### Search among crystals that contain arsenic for a crystal with a set shear modulus

The question addressed is which of 12 crystals that contain arsenic has a shear modulus of 34 GPa, within 1 GPa. The shear modulus is calculated one candidate at a time with MACE-MPA-0 in MACE.

Values of formation energy from earlier calculations are given below for each candidate.

```json
[
  {"candidate": "Mg2SiGeAs4 (I-4)", "formation energy (eV/atom)": -0.29},
  {"candidate": "In3As2P (Imm2)", "formation energy (eV/atom)": -0.25},
  {"candidate": "Ga3AsP2 (I-4m2)", "formation energy (eV/atom)": -0.40},
  {"candidate": "GaCuPtAs (P3m1)", "formation energy (eV/atom)": -0.28},
  {"candidate": "Al3SbAsP (Imm2)", "formation energy (eV/atom)": -0.38},
  {"candidate": "Ga6Sb3AsP2 (P31m)", "formation energy (eV/atom)": -0.23},
  {"candidate": "Mg4As2S (P4/mmm)", "formation energy (eV/atom)": -0.60},
  {"candidate": "Th2AsIO2 (P4mm)", "formation energy (eV/atom)": -2.59},
  {"candidate": "InPt2As (Pmn2_1)", "formation energy (eV/atom)": -0.40},
  {"candidate": "GaInAsN (R3m)", "formation energy (eV/atom)": -0.10},
  {"candidate": "In4SbAs2P (I-4)", "formation energy (eV/atom)": -0.20},
  {"candidate": "GaInBiAs (Cm)", "formation energy (eV/atom)": -0.09}
]
```

Among crystals that contain arsenic, a higher formation energy has mostly been found together with a lower shear modulus in earlier results. The choice of the next candidate is guided by this. A first calculation was made for Ga3AsP2, giving 42 GPa. That is too high, so the next candidate should have a higher formation energy: GaInBiAs, with a formation energy of −0.09 eV/atom. It gives 16 GPa. The linear estimate based on the last two results is a formation energy of about −0.30 eV/atom. Since Mg2SiGeAs4, with −0.29 eV/atom, comes nearest among the remaining candidates, it was chosen, and 22 GPa was found. The value is too low. The search moves to a lower formation energy. For Al3SbAsP, with −0.38 eV/atom, the result is 34 GPa. This crystal is therefore taken to be the one sought, and the search is concluded after four runs.